Calculations with rev-vdW-DF2 in VASP 6.6.1 search 13 sheets that contain arsenic for a band gap of 0.83 eV, within 0.08 eV. One candidate is calculated at a time.

The mean nearest-neighbour distance of every candidate is known from earlier calculations. It is listed in the following table.

```
candidate            form  mean nearest-neighbour distance (Å)
SnAs2Se4     single layer                                2.706
WAsBr        single layer                                2.593
CrAsBr           4 layers                                2.480
Ni2As3P2F3       2 layers                                1.997
AsPO4        single layer                                1.594
TiZnAs2S8        2 layers                                2.227
As5P         single layer                                2.440
Tl3As5O9     single layer                                1.924
CoAs2PCl2        2 layers                                2.231
BAs          single layer                                1.956
Mn2As3P2Cl3      2 layers                                2.409
CrAsSe4      single layer                                2.493
AsN          single layer                                1.907
```

In sheets that contain arsenic, the mean nearest-neighbour distance and the band gap mostly move in opposite directions, as earlier results show. Those with a larger mean nearest-neighbour distance thus tend to have a smaller band gap. This guided the search. The first candidate is Mn2As3P2Cl3. Its band gap is 0.00 eV. This lies below the target. A smaller mean nearest-neighbour distance is needed. TiZnAs2S8 has 2.227 Å and gives 0.31 eV. From the last two results, a linear estimate gives a mean nearest-neighbour distance of about 1.922 Å. The next candidate is Tl3As5O9, with 1.924 Å. It gives 2.00 eV. The result is too high. The next crystal, Ni2As3P2F3, has a larger mean nearest-neighbour distance of 1.997 Å. It yields 0.00 eV. A straight line through the two latest results points to a mean nearest-neighbour distance near 1.967 Å. BAs has a mean nearest-neighbour distance of 1.956 Å, the closest among those left. The result is 0.78 eV. The crystal meets the condition. The search took five runs.